Let's find, for Cs2GePbI6 (Fm-3m), the share of I replaced by Br at which the volume per atom is 37.85 Å³, allowing 0.40 Å³ either way. The calculations are done with PBEsol in the unnamed code. Before guessing, remember that the setting can only be 0, 33.3, 66.7, 83.3 and 100 %, because those are the runs we are able to do.

First we try 0 %, which gives 44.08 Å³. Look at where we started: an end of the range, and the value was already too high. Only one direction is left, so we go to 66.7 %, which gives 38.95 Å³.

A linear estimate from the last two runs points to about 81 %. Taking the nearest available setting, 83.3 %, we get 37.69 Å³. So we are within the tolerance of the target and can stop here.

All the runs just described are collected below, in the order they were carried out.

```
share replaced (%),volume per atom (Å³)
0,44.08
66.7,38.95
83.3,37.69
```